**Locating the share of P replaced by Sb that yields a desired mean nearest-neighbour distance for LaP (rock salt)**

The aim is a mean nearest-neighbour distance of 2.9866 Å (tolerance 0.0100 Å) for LaP (rock salt), to be reached by varying the share of P replaced by Sb. Calculations use PBEsol in VASP 6.6.1. Calculations are available only at 0, 25, 50, 75 and 100 %.

We start at 25 % and obtain 3.0542 Å. The value is too high. To learn which way to move, a second run at 0 % is made, giving 2.9879 Å. This value falls inside the tolerance, which concludes the search.